The task is to find the biaxial strain in the (0001) plane at which K4NaCl5 (R-3m) has a volume per atom of 31.2 Å³. A result within 0.1 Å³ counts. We use PBE in VASP 6.6.1. The answer must come from the settings we can actually run. Those are -1.2, 0, +1.2 and +2.4 %, and only those.

The first run is at 0 %. It gives 30.4 Å³.

We are too low at the moment. Recall that stretching a crystal usually gives it more volume. This points us to +2.4 %, which gives 31.2 Å³. The result lies within the tolerance. The search is over after two runs.